# Finding a crystal with a wanted maximum zone-centre phonon frequency without LO shift among crystals of space group R-3m

A maximum zone-centre phonon frequency without LO shift of 192 cm⁻¹, within 20 cm⁻¹, is wanted from one of 10 crystals of space group R-3m. Calculations with PET-MAD-S 1.6 in UPET test the candidates one after another. Each candidate's volume per atom, taken from earlier calculations:

| candidate | volume per atom (Å³) |
|---|---|
| MgSn2As2 | 24.2 |
| Sb | 31.7 |
| YGa4N5 | 10.4 |
| MgSn2Sb2 | 28.5 |
| MgSn2Bi2 | 30.1 |
| Mg4SiGe | 21.3 |
| MgGa2As2 | 21.2 |
| Mo3N2 | 11.2 |
| Cd2NF | 14.4 |
| CdPbS2 | 23.3 |

Earlier results for crystals of space group R-3m link the two properties: a larger volume per atom usually means a lower maximum zone-centre phonon frequency without LO shift. We use this to choose.

The first calculation, for MgSn2Bi2, gives a maximum zone-centre phonon frequency without LO shift of 155 cm⁻¹. The value is too low. Next comes MgSn2Sb2, whose volume per atom is smaller, at 28.5 Å³. It gives 169 cm⁻¹. Assuming a straight line through the last two results, the target lies at a volume per atom of about 25.9 Å³. We pick MgSn2As2, whose volume per atom of 24.2 Å³ is closest, and get 202 cm⁻¹. MgSn2As2 meets the target with 202 cm⁻¹, after three runs.